Out of 13 crystals that contain sulfur, which one has a minimum direct gap of 10.482 eV within 0.300 eV? Candidates are calculated one at a time with DSH in VASP to answer this. Before these calculations, all structures had been relaxed with r2SCAN.

Each candidate comes with a known mean atomic mass, listed here.

<table>
<tr><th>candidate</th><th>mean atomic mass (u)</th></tr>
<tr><td>CaSO4 (Cmcm)</td><td>22.69</td></tr>
<tr><td>AlAgS2 (R-3m)</td><td>49.74</td></tr>
<tr><td>AgCSN (R3m)</td><td>41.49</td></tr>
<tr><td>BeS (zinc blende)</td><td>20.54</td></tr>
<tr><td>CdSO4 (Cmcm)</td><td>34.74</td></tr>
<tr><td>La2S3 (P-3m1)</td><td>74.80</td></tr>
<tr><td>Al2Cu2TeS3 (C2)</td><td>50.60</td></tr>
<tr><td>Y2Si2S7 (C2/m)</td><td>41.67</td></tr>
<tr><td>AgHgSI (Pmma)</td><td>116.86</td></tr>
<tr><td>MgSO4 (Cmcm)</td><td>20.06</td></tr>
<tr><td>CdS (wurtzite)</td><td>72.23</td></tr>
<tr><td>Mg5Se4S (Immm)</td><td>46.95</td></tr>
<tr><td>ZnS (P6_3mc)</td><td>48.72</td></tr>
</table>

Earlier results for crystals that contain sulfur show that those with a higher mean atomic mass mostly have a smaller minimum direct gap, which helps guide the choice of the next candidate.

AgHgSI was calculated first and gives a minimum direct gap of 2.725 eV. Being too low, this calls for a candidate with a mean atomic mass that is lower. Mg5Se4S, at 46.95 u, gives 3.072 eV. The result is too low, so a crystal whose mean atomic mass is lower comes next. That is MgSO4 (20.06 u), which gives 10.559 eV. Since this meets the target value 10.482 eV, the search is finished.